Matching a target minimum direct gap within crystals of space group Pmc2_1 that contain oxygen

Our aim is a crystal with a minimum direct gap of 2.064 eV, within 0.070 eV, among 8 crystals of space group Pmc2_1 that contain oxygen. We calculate candidates one after the other with PBEsol in Quantum ESPRESSO.

The candidates and their volumes per atom, known from earlier calculations, appear in the table.

```
candidate	volume per atom (Å³)
TiSiO4	18.658
TaVO5	15.434
MgZnO2	11.822
ZrTiO4	18.419
ZnGeO2	14.971
TaNbO5	17.189
HfTiO4	18.362
ZrHfO4	20.787
```

Earlier results for crystals of space group Pmc2_1 that contain oxygen show that those with a larger volume per atom mostly have a larger minimum direct gap, and this guides the choice.

For TaNbO5, the first candidate, we get 2.711 eV. Too high. We therefore turn to ZnGeO2, whose volume per atom is smaller at 14.971 Å³, and obtain 2.093 eV. This crystal is the one the search looks for, so it ends here.